Among 8 crystals of space group R-3m that contain sulfur, a band gap of 1.58 eV, within 0.06 eV, is sought. Each candidate is calculated in turn with SCAN in VASP.

The table gives the volume per atom of every candidate from earlier calculations.

```
candidate	volume per atom (Å³)
InAgS2	19.79
Ni3Pb2S2	17.56
Sc2GeS	19.30
Sc2SeS	19.03
Pb2TeS	30.07
Pb8TeSeS6	27.52
NaYS2	22.39
Sn2TeS	27.93
```

The choice is guided by earlier results for crystals of space group R-3m that contain sulfur: a larger volume per atom usually comes with a larger band gap.

First candidate: NaYS2. Its band gap comes out as 2.71 eV. The value lies above the target, so Ni3Pb2S2 is chosen for its smaller volume per atom, 17.56 Å³. It yields 0.00 eV. The last two results, joined by a straight line, suggest a volume per atom of about 20.38 Å³. The nearest candidate still available is InAgS2 at 19.79 Å³. It gives 0.31 eV. The search found no match. By the results and the search rule, the wanted crystal should have a volume per atom from 19.79 Å³ to 22.39 Å³, and no untried candidate lies in that range. The closest result was 2.71 eV, for NaYS2.